Strain along [001] under uniaxial stress required for a target mean nearest-neighbour distance in AgMo5 (P2/m)

The aim was a mean nearest-neighbour distance of 2.7016 Å for AgMo5 (P2/m), with a tolerance of 0.0030 Å, reached by varying the strain along [001] under uniaxial stress. All runs were done in LAMMPS at the EAM level. Runs were available for -2, -1, 0, +1 and +2 %, and only for these.

The run at +2 % came first and yielded 2.7247 Å.

It is known that stretching a crystal usually moves its atoms apart. With the value too high, 0 % was chosen next and gave 2.7009 Å. This was within the tolerance, and the search ended after two runs.